In this exercise we ask at which pressure the volume per atom of TaVMoSi6 (P2) reaches 13.60 Å³, within 0.02 Å³. We answer it with CHGNet 0.3.0 calculations in the chgnet package. For this exercise, a calculation can be done at 0, 1.5, 3 and 6 GPa, but not in between or beyond these values.

We start at 0 GPa. The result is 13.73 Å³.
So far the result is too high. Here it helps that pressure lowers the volume per atom. Following that, we move to 1.5 GPa, which gives 13.60 Å³.
That is within the tolerance of the target, so no further runs are needed.